Which of the 10 crystals of three elements reaches a density of 7.78 g/cm³, within 0.20 g/cm³? The candidates are calculated in turn with PET-OMAD-S, using UPET.

For all candidates, the mean atomic mass is known in advance:

| candidate | mean atomic mass (u) |
|---|---|
| Cd4SeS3 (Amm2) | 78 |
| AgNbO3 (Cmcm) | 50 |
| NbSiC2 (P-4m2) | 36 |
| ZnHg3Te4 (P-43m) | 147 |
| LiMg2Ge (F-43m) | 32 |
| AuBiTe2 (P3m1) | 165 |
| ZnSiP2 (I-42d) | 39 |
| V6GeSn (P-6m2) | 62 |
| HfSnO4 (P2_1/c) | 60 |
| Ga2AsN (P3m1) | 57 |

Among crystals of three elements, a higher mean atomic mass has mostly been found together with a higher density in earlier results. The search makes use of this. The search opens with LiMg2Ge. Its density is 2.88 g/cm³. This is too low, so a crystal with a higher mean atomic mass is chosen next: ZnHg3Te4, with a mean atomic mass of 147 u. It gives 7.44 g/cm³. According to a straight line through the last two points, the target lies at a mean atomic mass of about 156 u. The remaining candidate closest to this is AuBiTe2 (165 u), giving 7.67 g/cm³. This crystal is therefore the one that was sought, and the search ends here.